The question is at which shear strain between [010] and [001] the band gap of AlB4SbAs4 (Cm) reaches 1.09 eV, within 0.01 eV. I answered it with GLLB-SC calculations in GPAW 26.7.0. Before these calculations, the structures had been relaxed with PBE, which is another method. Runs are limited to 0, +1.5, +3 and +4.5 %, and no other settings are available.

At 0 %, the first calculation comes out at 1.11 eV. That first value was too high, and because it came from the setting at the edge of the range, there's just one direction left to try. +1.5 % came next and gave 1.09 eV. This one is inside the tolerance, which ends the search.